### Search among crystals that contain tin for a given band gap

Among 10 crystals that contain tin, one with a band gap of 1.034 eV (within 0.030 eV) is sought. Candidates are calculated one after the other with WC in Elk 10.4.9. The structures used were not relaxed with the present method but had been relaxed earlier with r2SCAN. The mean atomic mass is already known for every candidate and is listed below.

\begin{tabular}{lrr}
\hline
candidate & structure & mean atomic mass (u) \\
\hline
ScPt2Sn & Heusler & 138.5 \\
SnO2 & P4\_2/nmc & 50.2 \\
ZnSnN2 & R-3m & 53.0 \\
KSnP & P6\_3mc & 62.9 \\
AuSn & NiAs type & 157.8 \\
Sn2SeS3 & R-3m & 68.8 \\
CsSnP & P6\_3mc & 94.2 \\
HfPdSn & half-Heusler & 134.5 \\
ScCuSn & half-Heusler & 75.7 \\
LaRhSn3 & I4mm & 119.6 \\
\hline
\end{tabular}

For crystals that contain tin, earlier results show that a higher mean atomic mass mostly goes with a smaller band gap. This was used to guide the choice.

A first calculation for ScPt2Sn yields 0.000 eV.

Too low a value is obtained, so the search moves to a lower mean atomic mass. SnO2, at 50.2 u, gives 1.034 eV.

This crystal meets the tolerance and is the one that was looked for.